## Tuning the lattice parameter b of Sc3AlInN5 (Imm2) by share of Sc replaced by Y

Runs with r2SCAN in VASP 6.6.1 are used to find the share of Sc replaced by Y at which Sc3AlInN5 (Imm2) reaches a lattice parameter b of 4.50 Å. A deviation of up to 0.01 Å is accepted. We can run at 0, 33.3, 66.7 and 100 %. No other settings are possible.

First run: at 33.3 %, the value is 4.61 Å. Too high so far. To find the direction, we try 66.7 %. The result is 4.70 Å. The last change made things worse. We switch to the other side and try 0 %. There the value is 4.50 Å. This is within the tolerance of the target, 4.50 Å. The search ends here, after three runs.

The table gives each run in the sequence in which it was done.

```
share replaced (%)  b (Å)
33.3                 4.61
66.7                 4.70
0                    4.50
```